### Screening crystals of four elements for a given band gap

The question was which of these 9 crystals of four elements reaches a band gap of 1.16 eV, give or take 0.10 eV. I worked through them one by one with HSE12s in VASP 6.6.1. The structures themselves come from an earlier relaxation with r2SCAN.

The mean atomic mass is already known for every candidate, and I list it below.

| candidate | structure | mean atomic mass (u) |
|---|---|---|
| ZrNbWC3 | P3m1 | 67.3 |
| TaRuPb2O6 | P4/mmm | 79.2 |
| La2ScAlO6 | R-3 | 44.6 |
| Al2CuAgO4 | P-6m2 | 36.2 |
| Hg2GeSnAs4 | I-4 | 111.5 |
| ZnBeSn2As4 | I-4 | 76.4 |
| ZnCu2GeTe4 | Aem2 | 96.9 |
| Ba2TiSnS6 | P4mm | 63.4 |
| TiAlCoRu | F-43m | 58.7 |

I chose with one rule in mind: for crystals of four elements, earlier results show the mean atomic mass and the band gap mostly move in opposite directions, so a higher mean atomic mass points to a smaller band gap.

The first crystal I calculated was Ba2TiSnS6, which gave 0.60 eV. Too low. Next I took La2ScAlO6, whose mean atomic mass is lower (44.6 u), and got 6.37 eV. The last two points, on a straight line, suggest a mean atomic mass of about 61.6 u. Among those left, TiAlCoRu is nearest with 58.7 u. It came out at 1.08 eV. So this one fits, and I did not need to look further.